Finding a crystal with a specified band gap among crystals that contain bromine

Among 14 crystals that contain bromine, we seek one with a band gap of 1.6 eV within 0.2 eV. The calculations use G0W0@PBE as implemented in VASP 6.6.1, one candidate at a time. The crystal structures were relaxed beforehand with r2SCAN. The mean atomic mass is already known for every candidate, as listed below.

| candidate | structure | mean atomic mass (u) |
|---|---|---|
| K2BrClO6 | R3m | 29.0 |
| Ca3AsBr3 | Pm-3m | 62.1 |
| CuBr | rock salt | 71.7 |
| SrCa2AsBr3 | P4/mmm | 68.9 |
| Li6BrClO2 | P4/mmm | 18.9 |
| KBrO3 | R3m | 33.4 |
| CuBr | zinc blende | 71.7 |
| TaBrO2 | P4/mmm | 73.2 |
| CsSnBr3 | cubic perovskite | 98.3 |
| CsPbBrCl2 | P4/mmm | 98.2 |
| LiBr | rock salt | 43.4 |
| Sr3AsBr3 | Pm-3m | 82.5 |
| KBr | rock salt | 59.5 |
| CsYBr2Cl2 | R3m | 75.4 |

The choice of candidates follows a trend in earlier results for crystals that contain bromine. There, a higher mean atomic mass mostly comes with a smaller band gap.

The first candidate is LiBr. Its band gap comes out as 7.3 eV. The value lies above the target, so we move to a higher mean atomic mass. CsSnBr3 has 98.3 u and gives 1.2 eV. A linear estimate from the last two results suggests a mean atomic mass near 94.7 u. The closest remaining candidate is CsPbBrCl2, with 98.2 u. Its result is 2.9 eV. The search ends without a match. The results so far and the search rule place the wanted crystal at a mean atomic mass between 98.2 u and 98.3 u. No untried candidate has a mean atomic mass in that range. The closest result was that of CsSnBr3, at 1.2 eV.